### A search among crystals that contain antimony for a crystal with a given longitudinal speed of sound

Which of 9 crystals that contain antimony has a longitudinal speed of sound of 4.307 km/s, within 0.060 km/s? We answer this by calculating one candidate at a time with PET-OMat-S in UPET 0.3.1. The table below lists the mean atomic mass of each candidate, which is already known.

| candidate | structure | mean atomic mass (u) |
|---|---|---|
| Ga3In3SbAsP4 | Pm | 73 |
| GaAlSb2 | P-4m2 | 85 |
| Al8SbAs7 | Pm | 54 |
| Al2Ga2Sb3As | Fmm2 | 79 |
| AlB3Sb4 | Amm2 | 68 |
| VMnSbAs | P3m1 | 76 |
| Al5BiSb4 | R3m | 83 |
| Zr4Co4Sb3As | P-43m | 87 |
| Bi2Sb2Te3Se3 | Cm | 128 |

Among crystals that contain antimony, a higher mean atomic mass mostly goes with a lower longitudinal speed of sound, as earlier results show. We use this to choose which candidate to calculate.

The first calculation, for AlB3Sb4, gives 5.090 km/s. Since we are above the target, we move to a higher mean atomic mass. Al5BiSb4, at 83 u, gives 4.287 km/s. This value matches the target of 4.307 km/s, so the crystal is the one sought, and we stop here.